Of 10 crystals that contain cadmium, I want the one whose band gap is 1.65 eV, within 0.05 eV. Calculations with B3PW91 in PySCF are done for one candidate at a time. These calculations start from structures relaxed earlier with r2SCAN. The candidates and their known mean atomic masses are:

```
candidate     structure  mean atomic mass (u)
Cd2Hg2SeS3         P3m1                 100.1
Cd4TeSe3           P3m1                 101.8
K4CdP2             R-3m                  47.2
Cd2TeS            P-4m2                  96.1
Cd4TeS3           P-43m                  84.2
CdS         zinc blende                  72.2
CdS            wurtzite                  72.2
Cd4Te3S           P-43m                 108.1
CdTe        zinc blende                 120.0
K4CdAsP             R3m                  53.5
```

For crystals that contain cadmium, earlier results suggest that a higher mean atomic mass mostly goes with a smaller band gap, and the choice of candidates follows this.

CdS (wurtzite) is calculated first and gives 2.32 eV. Above target. The next choice is Cd4Te3S, with a higher mean atomic mass of 108.1 u, giving 1.66 eV. So this is the crystal that fits the target of 1.65 eV. The search ends after two runs.